# Finding the share of Se replaced by S that gives CdSe (zinc blende) a wanted density

Here we search for the share of Se replaced by S that gives CdSe (zinc blende) a density of 5.87 g/cm³, within 0.04 g/cm³, using PBEsol+D3(BJ) in GPAW. Keep in mind that runs can be done at 0, 25, 50, 75 and 100 % and nowhere in between.

The search begins at 75 %, which gives 5.25 g/cm³.

We are too low, and a single run says nothing about the direction. So we also run at 50 %, which gives 5.47 g/cm³.

Draw a straight line through the last two results: it hits the target near 5 %. The nearest setting we can use is 0 %, and it gives 5.86 g/cm³.

That is close enough to 5.87 g/cm³, so we stop.